Sequential PET-OMAD-S calculations in UPET 0.3.1 are used to identify, among 11 crystals that contain tantalum, a crystal with a volume per atom of 9.96 Å³ within 0.30 Å³. The mean atomic mass of each candidate is known beforehand and listed below.

| candidate | structure | mean atomic mass (u) |
|---|---|---|
| TaPdGe | P4/nmm | 120.00 |
| Ti2TaPdSi4 | Pmmm | 61.93 |
| TaNbV2O10 | P1 | 38.27 |
| Hf3Ta2 | P3m1 | 179.47 |
| TaSiC2 | R3m | 58.26 |
| TaNbAl2O8 | P2 | 37.98 |
| TiTaC2 | R-3m | 63.21 |
| TaNb2CN2 | Immm | 67.80 |
| Ti3TaC4 | Pm-3m | 46.57 |
| ZrTaSi2 | Pmmn | 82.09 |
| TiTa2WSi4 | Pmm2 | 88.24 |

Among crystals that contain tantalum, previous calculations indicate that those with a higher mean atomic mass mostly have a larger volume per atom, which is used to select the next candidate. For TiTa2WSi4, the first candidate, the calculated volume per atom is 15.03 Å³. Since the result is too high, the next candidate has a lower mean atomic mass. TaNbAl2O8, with 37.98 u, gives 10.05 Å³. This is the crystal that was sought, and the search ends.